Searching crystals that contain zinc for a target degree of spin polarisation near the Fermi level

The aim is to find, among 11 crystals that contain zinc, a crystal whose degree of spin polarisation near the Fermi level comes to 55.4 % within 3.0 %. The degree of spin polarisation near the Fermi level of one candidate at a time is calculated with PBE in Quantum ESPRESSO 7.5. The table below shows the mean nearest-neighbour distance of every candidate, as known from earlier calculations.

```
candidate  structure  mean nearest-neighbour distance (Å)
MgZnFeNi        Pmm2                                 2.61
ZnCo         WC type                                 2.57
NbV2Zn          Ama2                                 2.50
MnZnTe2        P-3m1                                 2.89
ZnCdFeNi        Pmm2                                 2.63
ZnCd2CuO4         Pm                                 2.04
ZnFeNiAg        Pmm2                                 2.58
Sr2ZnReO6      Fm-3m                                 2.12
ZnFe3C         Pm-3m                                 2.04
ZnCuO2         P-4m2                                 1.99
Ba2ZnOsO6      Fm-3m                                 2.16
```

For crystals that contain zinc, earlier results show that the mean nearest-neighbour distance and the degree of spin polarisation near the Fermi level mostly move in opposite directions, with a larger mean nearest-neighbour distance usually meaning a lower degree of spin polarisation near the Fermi level. This pattern guided which candidates were tried.

The first candidate is NbV2Zn, which gives 0.8 %. The value falls short, so ZnCuO2 is calculated next, as its mean nearest-neighbour distance of 1.99 Å is smaller. This gives 54.5 %. That result matches the target of 55.4 %, so this crystal is the one that was sought.